Among 9 point defects in crystals that contain calcium, I want one whose substitution energy is 4.33 eV, within 0.20 eV. I run PBE in the unnamed code, one candidate after another. Each candidate's change in volume per atom, taken from earlier calculations, is shown below.

```
candidate,crystal structure,defect,change in volume (%)
Ba2CaMoO6,I4/m,"La-doped, cell of 30 atoms",-1.00
CaCoAgAs2,I-4m2,"Ni-doped, cell of 30 atoms",0.04
Ca4P2O,I4/mmm,"Cl-doped, cell of 35 atoms",4.75
BaSrCa2N2Cl2,R3m,"Te-doped, cell of 32 atoms",2.37
CaSiGe,R3m,"Zn-doped, cell of 36 atoms",0.89
CsCaCl3,Cmmm,"Cd-doped, −1.5% biaxial strain in the (110) plane, cell of 30 atoms",-0.74
CaMnF4,I4/mcm,"In-doped, cell of 24 atoms",2.51
CaZn2Sb2,P-3m1,"Al-doped, cell of 30 atoms",0.42
CaHgGeSe3,P-6,"Al-doped, cell of 36 atoms",-1.96
```

Earlier results for point defects in crystals that contain calcium show that those with a larger change in volume per atom mostly have a higher substitution energy. I use this to choose candidates.

I start with Zn-doped CaSiGe. Its substitution energy comes out at 0.53 eV. That is below the target. Next is In-doped CaMnF4, with a larger change in volume per atom of 2.51 %. Result: 5.96 eV. The last two results, joined by a straight line, point to a change in volume per atom of about 2.02 %. I pick Te-doped BaSrCa2N2Cl2, at 2.37 %, and get 2.96 eV. The search did not find the crystal. I expect its change in volume per atom to be between 2.37 % and 2.51 %, given the results so far and the rule that guided the search. No untried candidate lies in that window. The nearest was Te-doped BaSrCa2N2Cl2, at 2.96 eV.